Sought among 8 crystals that contain gallium: a minimum direct gap of 1.86 eV, within 0.05 eV. Candidates are calculated one at a time with PBEsol in GPAW. Geometries come from a relaxation with r2SCAN.

The candidates with their known mean atomic mass:

\begin{tabular}{lrr}
\hline
candidate & structure & mean atomic mass (u) \\
\hline
AlGa3Sb4 & P-43m & 90 \\
AgGaS2 & I-42d & 60 \\
Ga2O3 & Cmcm & 37 \\
Ga5As4P & Cm & 68 \\
AlGaInP3 & Cm & 51 \\
GaP & zinc blende & 50 \\
AlGa2InP4 & Amm2 & 51 \\
YGaO3 & Pnma & 41 \\
\hline
\end{tabular}

Previous results for crystals that contain gallium mostly pair a higher mean atomic mass with a smaller minimum direct gap, and candidates are chosen accordingly.

AgGaS2 first. Its minimum direct gap comes out as 0.97 eV. Since the result falls short, the next pick has a lower mean atomic mass: GaP at 50 u, yielding 1.83 eV. Match found after two runs: this crystal meets 1.86 eV within tolerance.